Screening crystals of the Cu3Au type that contain copper for a target shear modulus

The task was to identify which of 13 crystals of the Cu3Au type that contain copper has a shear modulus of 59.4 GPa within 2.0 GPa. The shear modulus was computed successively for individual candidates with PET-OMat-S in UPET. The volume per atom of each candidate, known from earlier calculations, is listed in the following table.

```
candidate  volume per atom (Å³)
CuAg3                     16.38
CuAu3                     16.48
CuPd3                     14.50
AlCu3                     12.41
Ta3Cu                     16.85
CoCu3                     11.63
NiCu3                     11.48
CuIr3                     14.11
Cu3Ru                     12.52
Ni3Cu                     10.97
Cu3Au                     13.38
CuRu3                     13.49
Cu3Pt                     12.84
```

The choice of candidates was guided by earlier results for crystals of the Cu3Au type that contain copper, in which a larger volume per atom mostly goes with a lower shear modulus.

The calculation for Cu3Au, taken first, gives 41.6 GPa.

The value lies below the target. The next candidate, CoCu3, has a smaller volume per atom of 11.63 Å³ and gives 52.4 GPa.

To raise the result, we selected a crystal with a smaller volume per atom: Ni3Cu, at 10.97 Å³. Its calculation yields 78.8 GPa.

Fitting a straight line to the last two points, the target corresponds to a volume per atom near 11.46 Å³. NiCu3, at 11.48 Å³, is the nearest candidate left and yields 58.6 GPa.

The search concludes with NiCu3, whose value of 58.6 GPa meets the target after four runs.